## Crystals that contain lithium: screening by band gap

The aim is to identify, among 14 crystals that contain lithium, a crystal with a band gap within 0.2 eV of 7.4 eV. The band gap is obtained with rSCAN in VASP 6.6.1 for a single candidate at a time. Before these calculations, the structures were relaxed with a different method, PBEsol.

Known in advance for all candidates is the mean atomic mass, as listed here:

\begin{tabular}{lrr}
\hline
candidate & structure & mean atomic mass (u) \\
\hline
LiSbS2 & P-3m1 & 48.21 \\
LiNbO3 & R3c & 29.57 \\
Li2NbAgO4 & P-6m2 & 34.83 \\
Li2WSnSe6 & R3 & 79.03 \\
LiAlO2 & R-3m & 16.48 \\
LiBiO3 & R-3 & 52.78 \\
LiRhO2 & R-3m & 35.46 \\
Li3Au & P4/mmm & 54.45 \\
LiMnSnO4 & Pmc2\_1 & 34.94 \\
CaLiSiHO4 & P2\_1 & 17.51 \\
Na3LiNb4O12 & R3 & 31.98 \\
Li2Ga4CuAgS8 & Amm2 & 45.04 \\
Li2Ta3NbAg2O12 & R3 & 52.87 \\
Li2TaNbO6 & C2 & 38.37 \\
\hline
\end{tabular}

The selection is guided by a trend found earlier for crystals that contain lithium: those with a higher mean atomic mass tend to have a smaller band gap.

Li3Au is calculated first and gives 0.0 eV. A lower mean atomic mass is called for, as the last value was too low. For LiAlO2, with a mean atomic mass of 16.48 u, the calculation gives 7.3 eV. Since this result is within the tolerance, the crystal in question is the one looked for.